## Controlling the volume per atom of TaNb4N5 (P-6m2) with the strain along [11-20] under uniaxial stress

For TaNb4N5 (P-6m2), we look for the strain along [11-20] under uniaxial stress that brings the volume per atom to 10.788 Å³, allowing a tolerance of 0.009 Å³. Each run is an r2SCAN calculation in VASP. For this question, results are available only for -1, 0, +1 and +2 %.

At 0 %, the first calculation yields 10.853 Å³. We know that stretching a crystal usually gives it more volume. With the current value too high, this points to -1 % as the next setting, and the run there gives 10.792 Å³. This is within the tolerance, so the search ends here.